**The strain normal to the plane of ZrHfMo2Si2 (Pmc2_1) as a function of biaxial strain in the (001) plane**

The question is at which biaxial strain in the (001) plane the strain normal to the plane of ZrHfMo2Si2 (Pmc2_1) reaches 0.669 %, within 0.100 %. Calculations with PBEsol in CP2K 2026.2 answer it. Calculations are available only at -1.6, -0.8, +0.8 and +1.6 %, so the answer must be chosen from these settings.

The first run, at +0.8 %, gives -0.651 %.

Because a crystal that is stretched in a plane usually gets thinner across it, a value that is too low calls for a move to -1.6 %. That setting gives 1.363 %.

The last two points, joined by a straight line, meet the target at roughly -0.77 %. The closest available setting is -0.8 %, with a result of 0.668 %.

This agrees with the target of 0.669 % within the tolerance, so the search ends after three runs.